Calculations in UPET 0.3.1 with PET-OMat-S are used here. They should find the share of Sn replaced by Zr at which Si2GeSn3N8 (Pm) reaches a volume per atom of 14.18 Å³, within 0.02 Å³. For this search, the available settings are 0, 33.3, 66.7 and 100 %. Values in between cannot be calculated.

At 66.7 %, the first run gives 14.12 Å³. Below target. To learn which way to move, a second run is made at 0 %. It gives 14.04 Å³. The change went the wrong way. So the next run is at 100 %. The result is 14.21 Å³. The search ends without a match. Settings 66.7 % and 100 % are neighbours, and 14.18 Å³ falls between their results. Both miss the tolerance. Of the two, 100 % comes closest at 14.21 Å³. Linear interpolation puts the target near 89 %.